A search was undertaken among 11 films with (010) faces for a density of states near the Fermi level of 0.35 states/eV per atom, within 0.02 states/eV per atom. Candidates are treated individually, with PBE in CP2K.

The candidates and their mean nearest-neighbour distances, as known from earlier calculations, are summarised below.

| candidate | crystal structure | film | mean nearest-neighbour distance (Å) |
|---|---|---|---|
| WMo2(010) | Fmmm | 11.2 Å | 2.68 |
| NbWO4(010) | – | 11 Å, O at the surface | 1.97 |
| NiPdSi2(010) | Pmn2_1 | 10.7 Å | 2.35 |
| TiAl2(010) | Cmmm | 18.1 Å | 2.73 |
| NbMo5(010) | Cmmm | 8.9 Å | 2.69 |
| CuSe2(010) | Pnnm | 15.6 Å | 2.45 |
| YNi(010) | Pnma | 6.1 Å | 2.62 |
| W2Si3Ge(010) | Amm2 | 4.6 Å | 2.58 |
| WP2(010) | Cmc2_1 | 16.7 Å | 2.29 |
| WMoSi2Ge2(010) | Amm2 | 9.3 Å | 2.56 |
| TaWSi4(010) | Cmmm | 8.0 Å | 2.55 |

The choice among the candidates draws on earlier results for films with (010) faces, in which those with a larger mean nearest-neighbour distance mostly also have a higher density of states near the Fermi level. The search started from TaWSi4(010), for which the calculated density of states near the Fermi level is 0.39 states/eV per atom. Since the value exceeds the target, the next candidate was chosen with a smaller mean nearest-neighbour distance. This is CuSe2(010), at 2.45 Å, and the result was 0.60 states/eV per atom. The result for CuSe2(010) moved away from the target, contrary to the rule of thumb, which indicates that mean nearest-neighbour distance is not the only factor. The search continues. As the value is too high, the search moved to a smaller mean nearest-neighbour distance, taking WP2(010) (2.29 Å). The outcome was 0.32 states/eV per atom. A straight line through the last two results places the target at a mean nearest-neighbour distance of about 2.31 Å. Of the remaining candidates, NiPdSi2(010) comes nearest, at 2.35 Å, and it gave 0.36 states/eV per atom. The result matches the target of 0.35 states/eV per atom, so this is the crystal that was looked for.